# Choice of the share of N replaced by C for a prescribed lattice parameter a of NbN (NiAs type)

We determine the share of N replaced by C at which the lattice parameter a of NbN (NiAs type) reaches 3.00 Å within 0.01 Å, using PBEsol calculations in VASP 6.6.1. Calculations are available only at the following settings: 0, 33.3, 66.7, 83.3 and 100 %.

The search starts at 0 %, giving 2.96 Å. With the first result, obtained at the end of the range, lying below the target, the remaining candidates all lie on one side. 33.3 % follows and yields 3.00 Å. This agrees with the target within the tolerance. The search ends after two runs.